Calculations with PBEsol in Quantum ESPRESSO are used to identify which of 11 crystals that contain palladium reaches a density of 10.849 g/cm³, within 0.200 g/cm³, by taking the candidates one at a time. Each candidate's mean atomic mass, known beforehand, appears in the table that follows.

| candidate | structure | mean atomic mass (u) |
|---|---|---|
| Mg7Pd3 | Im-3m | 48.94 |
| FeCo3Ni3Pd | P-4m2 | 64.39 |
| Hg2PdPt3Te6 | P-3m1 | 154.87 |
| SrCaPd4P4 | Cmmm | 67.73 |
| LiPd2Pb | Heusler | 106.75 |
| NbPdSi | Pnma | 75.80 |
| Ba2Zr2Pd3O8 | I4/mmm | 60.29 |
| PdPtSi2 | Pmn2_1 | 89.42 |
| MnGaPd2 | Heusler | 84.38 |
| TiPdGe | half-Heusler | 75.64 |
| MnFePd3Pt3 | Amm2 | 126.91 |

The choice of candidates is guided by what earlier results show for crystals that contain palladium, namely that those with a higher mean atomic mass mostly have a higher density. Taking PdPtSi2 first, we obtain 10.101 g/cm³. Because the last value is too low, the next candidate should have a higher mean atomic mass. LiPd2Pb, at 106.75 u, is chosen and yields 10.916 g/cm³. Because this result meets the target of 10.849 g/cm³ within the tolerance, this crystal is the one the search was after.